**Finding a crystal with a given volume per atom among crystals that contain hafnium**

In this example we search among 10 crystals that contain hafnium. The goal is a volume per atom of 18.3 Å³, within 0.3 Å³. We run r2SCAN calculations in VASP 6.6.1, one candidate after another. We already know the mean atomic mass of each candidate. They are shown in the table below.

```
candidate   structure  mean atomic mass (u)
Zr3Hf4TiO4         Cm                 91.62
CaZrHfPbO6      F-43m                 61.30
Hf3Nb5C2N6       Amm2                 69.25
HfSnO4         I4_1md                 60.20
ZrHfNb2O8          P2                 48.63
ZrHfGa           Ima2                113.15
Hf2TiMoSi4         Pm                 76.64
Hf3TiC4          Pmmm                 78.92
CaHf2PbO6        Amm2                 70.03
LaHf2TaO8         I-4                 67.07
```

The mean atomic mass is a good guide here. For crystals that contain hafnium, earlier results show that a higher mean atomic mass mostly means a larger volume per atom. We choose candidates with this in mind. We start with ZrHfNb2O8. The calculation gives 12.1 Å³. This falls short of the target. Next we look for a higher mean atomic mass. We take Zr3Hf4TiO4, whose mean atomic mass is 91.62 u. It yields 15.2 Å³. The result is below what we want. We turn to ZrHfGa, which has a higher mean atomic mass of 113.15 u. Its calculation gives 19.9 Å³. This search ends without finding the wanted crystal. The results so far narrow the mean atomic mass down to a range. The search rule narrows it in the same way. That range runs from 91.62 u to 113.15 u. No untried candidate has a mean atomic mass inside it. The closest we came was ZrHfGa, at 19.9 Å³.